Finding the biaxial strain in the (010) plane that gives NiPt3Si4 (Pm) a chosen volume per atom

The aim is to find the biaxial strain in the (010) plane at which NiPt3Si4 (Pm) has a volume per atom of 14.428 Å³, to within 0.020 Å³. Each trial setting is calculated with PET-OMat-S using UPET 0.3.1. Runs are available at -2, -1, 0, +1 and +2 % and at no other settings.

The first run, at 0 %, gives 14.536 Å³.

The value obtained so far is too high. Since stretching a crystal usually gives it more volume, the next run uses -2 %, which gives 14.315 Å³.

A straight line through the last two runs reaches the target at about -1.0 %. The nearest available setting is -1 %, which gives 14.424 Å³.

The result is close enough to the target of 14.428 Å³, and no further runs are needed.